Which of the crystals that contain tungsten has the wanted minimum direct gap

The task is to pick from 12 crystals that contain tungsten one whose minimum direct gap is 1.001 eV, to within 0.040 eV. I run WC calculations in FLEUR for one candidate after another. All structures were first relaxed with rev-vdW-DF2, and I used them as they were. Known in advance is the mean atomic mass of each candidate, as follows.

```
candidate          mean atomic mass (u)
WMoTe4 (P-6m2)                      132
WMoTe4 (P-3m1)                      132
WS2 (P6_3/mmc)                       83
WMo3Te6Se2 (P3m1)                   116
WS2 (R3m)                            83
WTe2 (P6_3/mmc)                     146
WMoS4 (Pmma)                         68
WMoSe4 (P-3m1)                       99
WMoS4 (P-6m2)                        68
WMoTe2S2 (P3m1)                     100
WMoSe4 (P-6m2)                       99
WMoS4 (P-3m1)                        68
```

Earlier results for crystals that contain tungsten show that those with a higher mean atomic mass mostly have a smaller minimum direct gap. I use this to choose the next candidate.

First I calculate WS2 (P6_3/mmc): 1.791 eV. The result is above the target. Next I try WTe2, whose mean atomic mass is higher (146 u), and obtain 0.976 eV. This crystal is the answer, and I need no further candidates.